Crystals of space group P3m1 that contain phosphorus: selection by band gap

Among 11 crystals of space group P3m1 that contain phosphorus, a crystal is sought whose band gap equals 0.899 eV, within 0.050 eV. Each candidate is calculated in turn with PBE+D3 in CP2K 2026.2. Earlier calculations give the volume per atom of each candidate, as listed below.

| candidate | volume per atom (Å³) |
|---|---|
| AlInBiP | 28.83 |
| GaBSbP3 | 19.64 |
| In6AsP5 | 26.63 |
| In3As2P | 28.11 |
| SiPbP2 | 26.19 |
| GaInBP3 | 19.21 |
| In2SbP | 30.92 |
| Al6AsP5 | 20.99 |
| ZnPbAsP | 25.38 |
| Ga6AsP5 | 21.08 |
| Ga2BP3 | 17.55 |

Among crystals of space group P3m1 that contain phosphorus, a larger volume per atom has mostly gone with a smaller band gap in earlier results. The choice of candidate follows this.

For the first candidate, GaInBP3, the band gap comes out as 0.178 eV. This is too low, so a crystal with a smaller volume per atom comes next: Ga2BP3, whose volume per atom is 17.55 Å³. It gives 0.869 eV. The result matches the target of 0.899 eV within the tolerance, so this is the crystal that was looked for.